The share of Se replaced by S is sought at which Zn3Be2Te3Se2 (R3m) has a band gap of 0.607 eV, to within 0.020 eV. The band gap is calculated with PBEsol using GPAW. The geometries used here had been relaxed with PBE. Calculations are available only at the following settings: 0, 25, 50, 75 and 100 %.

The search starts at 25 %, with a result of 0.680 eV. The value is too high. One run does not indicate the direction, so a second run follows at 50 %, giving 0.563 eV. The search ends without a match. The settings 25 % and 50 % are adjacent, and their results bracket the target of 0.607 eV, yet both fall outside the tolerance. The closest result, 0.563 eV, belongs to 50 %. A straight line between the two results meets the target at approximately 41 %.